The question considered here is the share of Ba replaced by Ca at which BaZrO3 (I4/mcm) attains a mean nearest-neighbour distance of 2.18 Å, with a tolerance of 0.01 Å. Calculations with r2SCAN, carried out in VASP 6.6.1, are used to answer it. Calculations are available only at 0, 25, 50, 75 and 100 %.

At 0 %, the starting point, the calculation gives 2.27 Å.
A value that is too high at the very edge of the range leaves only one direction open. Accordingly, 50 % is tried next, with a result of 2.20 Å.
A linear estimate from the last two runs places the target at about 64 %. The run is made at 75 %, the nearest available setting, and gives 2.18 Å.
This is within the tolerance of the target, and the search ends here.